The question here is at which strain along [0001] under uniaxial stress the mean nearest-neighbour distance of LiSbTe2 (P-3m1) reaches 3.013 Å, within 0.001 Å. I answered it with vdW-DF-cx calculations in SIESTA. The calculations can only be done at -3, -2, -1 and 0 %.

The first calculation is at −3 %. The result is 2.994 Å.

So far the result is too low. Since stretching a crystal usually moves its atoms apart, the next setting should be −2 %. The run with −2 % gives 3.002 Å.

I drew a straight line through the last two results. It meets the target at about −0.6 %. The nearest setting is −1 %, which gives 3.007 Å.

A linear estimate from the last two runs puts the target near +0.2 %. The closest setting I can use is 0 %. The result there is 3.013 Å.

At 0 %, the value is 3.013 Å. This counts as a match for 3.013 Å. In total, four runs were made.